### On the choice of isotropic strain that gives CsPbI3 (cubic perovskite) a desired shortest interatomic distance

For CsPbI3 (cubic perovskite), the aim is to find the isotropic strain at which the shortest interatomic distance comes to 3.142 Å within 0.020 Å. Calculations with PBE, carried out in the unnamed code, settle the matter. Only the settings -4.98, -3.09, -0.44 and 0 % are open to calculation, which means that the value in question has to be located within this fixed set.

Starting at 0 %, one obtains 3.195 Å.

It is known that stretching the lattice lengthens the bonds. With the current value too high, this fixes the side on which the search must continue, and the run with −0.44 % returned 3.181 Å.

The change was in the right direction but fell short, and a run at −4.98 %, further along, gives 3.036 Å.

The target is now bounded by the results at −4.98 % and −0.44 %. A run at −3.09 %, which lies between the two, gives 3.097 Å.

The search ends without a setting that meets the tolerance. The neighbouring settings −3.09 % and −0.44 % give results on either side of 3.142 Å, but neither lies close enough to it. The nearer of the two is −0.44 %, with 3.181 Å, and a straight line between the two results reaches 3.142 Å at about −1.67 %.